For 11 crystals that contain zinc, the longitudinal speed of sound is not yet known. The crystal that reaches 7.44 km/s, within 0.20 km/s, is located by calculating the candidates successively with PBE in Quantum ESPRESSO 7.5.

For each of the candidates, the volume per atom is already known from previous calculations and is shown below.

| candidate | structure | volume per atom (Å³) |
|---|---|---|
| ZnGa2O4 | spinel | 10.77 |
| ZnTe | rock salt | 23.90 |
| ZnAl4CdO8 | F-43m | 10.37 |
| ZnBe2CdTeSe3 | Pmm2 | 22.96 |
| Zn2CdHgS4 | P3m1 | 23.23 |
| ZnSe | wurtzite | 23.52 |
| LaZn | CsCl type | 26.51 |
| NbZn3 | Cu3Au type | 15.20 |
| LaZnPO | P4/nmm | 18.33 |
| Y2ZnCu | Heusler | 21.94 |
| MgZnO2 | P4/mmm | 9.90 |

Earlier results for crystals that contain zinc show that those with a larger volume per atom mostly have a lower longitudinal speed of sound. This guides the choice of candidates. For ZnBe2CdTeSe3, the first candidate, the calculation yields 4.35 km/s. A smaller volume per atom is called for, as the last value was too low. For MgZnO2, with a volume per atom of 9.90 Å³, the calculation gives 7.36 km/s. The search thus ends with this crystal, whose value matches the target of 7.44 km/s within the tolerance.